### Which biaxial strain in its plane brings the film height of Si3Ge3As2P4 (single layer) to its target value

The question for this part of the work was at what biaxial strain in its plane the film height of Si3Ge3As2P4 (single layer) comes to 4.906 Å, within 0.007 Å. We answered it with PET-OMat-S+D3(BJ) calculations in UPET 0.3.1. Only the settings 0, +1, +2 and +4 % were available for runs, and no values between them have been computed.

The first run, at +2 %, gave 4.883 Å. Since the value was below the target and one run alone gave no indication of direction, we tried +4 % next and obtained 4.812 Å. The last two runs, joined by a straight line, point to about +1.4 %. At +1 %, the nearest setting we could use, the calculation gave 4.909 Å. Since this is within the tolerance, the search was complete.